Calculations with PBE, performed with VASP, are used to establish at which pressure the mean nearest-neighbour distance of Ti3TaNb4Ru8 (P4mm) comes to 2.6444 Å within 0.0050 Å. The settings open to calculation are restricted to 0, 4, 8 and 16 GPa.

The first run, at 0 GPa, gives 2.6878 Å. Because the current result is too high and pressure usually brings the atoms closer together, the search proceeds to 8 GPa. The value found there is 2.6599 Å. If the last two runs are joined by a straight line, the target is reached at about 12.4 GPa. The nearest setting that can be used is 16 GPa, where the value is 2.6356 Å. Between 8 GPa and 16 GPa, which are adjacent among the available settings, the result passes through the target of 2.6444 Å. Neither setting, however, gives a value within the tolerance. The nearest value, 2.6356 Å, is found at 16 GPa, and a straight line between the two results meets the target at about 13.1 GPa.